For InAgPCl (P3m1), the biaxial strain in the (10-10) plane that brings the band gap to 0.52 eV within 0.02 eV was sought through calculations with revPBE in SIESTA 5.4.2. Only the values 0, +1.5, +3 and +4.5 % can be sampled in the calculations.

The search was begun at 0 %, where 0.91 eV was obtained.

With the first run placed at the end of the range and its value found to be too high, the settings on one side were excluded. The calculation at +1.5 % followed and gave 0.76 eV.

By a linear estimate, the target is reached at about +3.9 %. The run at the nearest setting, +4.5 %, yielded 0.51 eV.

This lies within the tolerance, and the search was ended after three runs.